## Which pressure brings LaYO3 (P3m1) to the target density?

We want the pressure that brings the density of LaYO3 (P3m1) to 6.473 g/cm³, allowing 0.040 g/cm³ either way. Calculations with PBEsol in VASP 6.6.1 settle this. Calculations are only available at the following settings: 0, 5, 10 and 20 GPa.

To begin with, we calculate at 10 GPa and get 6.704 g/cm³. The value so far is too high. Since pressure raises the density, the next setting to try is 0 GPa, which gave 6.263 g/cm³. Drawing a straight line through the last two results puts the target at about 4.8 GPa. We run at 5 GPa, the closest setting available, and get 6.494 g/cm³. That is inside the tolerance for a target of 6.473 g/cm³, so we stop after three runs.